Using PBEsol in VASP 6.6.1, I searched for the pressure that gives KSbF6 (P4_2/mcm) a lattice parameter a of 5.1149 Å, within 0.0100 Å. I can give results for 0, 2.5, 5 and 10 GPa only, since these are the settings at which runs are possible.

At 0 GPa, the first result is 5.2465 Å. The last result was too high. Since pressure usually shortens the lattice parameters, the target lies toward 5 GPa, and that run gave 5.0466 Å. The last two runs, joined by a straight line, point to about 3.3 GPa. I take 2.5 GPa as the nearest setting and obtain 5.1197 Å. With this, the search is done. The result is within the tolerance, and it took three runs.